To identify which of 13 crystals of four elements had a maximum zone-centre phonon frequency without LO shift of 583.9 cm⁻¹ within 20.0 cm⁻¹, the candidates were calculated individually with SevenNet-0 in SevenNet. Previously calculated values of the volume per atom for the candidates were as follows.

```
candidate	structure	volume per atom (Å³)
RbGaCuN2	P-4m2	17.3
Ba2Zr3PbO9	P4/mmm	15.2
MgZr2PbO6	Pmm2	14.9
BaCdSbF	P4/nmm	26.6
SiGeSn2O8	Cmmm	10.7
Co2NiRuSi8	C2/m	13.6
TiW2CN2	P-6m2	10.3
In4Sb2AsP	R3m	32.2
Sr2ZrTaO6	I4/m	13.9
Mn6GaPbC2	P4/mmm	12.0
Sr3Hf2TaO9	P-3m1	14.0
Ca2FeMoSi2	P-4m2	20.6
HfVCoSi2	I-4m2	14.4
```

Among crystals of four elements, a larger volume per atom had been found mostly to go with a lower maximum zone-centre phonon frequency without LO shift in earlier results. The search made use of this trend.

1. The first calculation, for HfVCoSi2, yielded 478.4 cm⁻¹.
2. To raise the result, a candidate with a smaller volume per atom was selected, namely SiGeSn2O8 (10.7 Å³). It gave 792.8 cm⁻¹.
3. By a linear estimate from the two latest results, the target corresponds to a volume per atom of about 13.2 Å³. The closest remaining candidate, Co2NiRuSi8 at 13.6 Å³, yielded 349.9 cm⁻¹.
4. A straight line through the last two results put the target at a volume per atom of about 12.1 Å³. Of the candidates left, Mn6GaPbC2 came nearest, at 12.0 Å³, and it gave 580.1 cm⁻¹.

With this result the search was complete, as the crystal met the target.